This section finds, by PBEsol calculations in VASP, the biaxial strain in the (0001) plane at which the mean nearest-neighbour distance of CoNiMo2Si2 (R-3m) comes within 0.01 Å of 2.39 Å. Calculations are available only at -1, 0, +1 and +2 %.

At 0 %, the calculation yields 2.37 Å.

The result lies below the target. To find out which way the value moves, a run at +1 % is made, giving 2.36 Å.

Wrong direction. Reversing to -1 % yields 2.39 Å.

This meets the target within the tolerance. No further runs were made.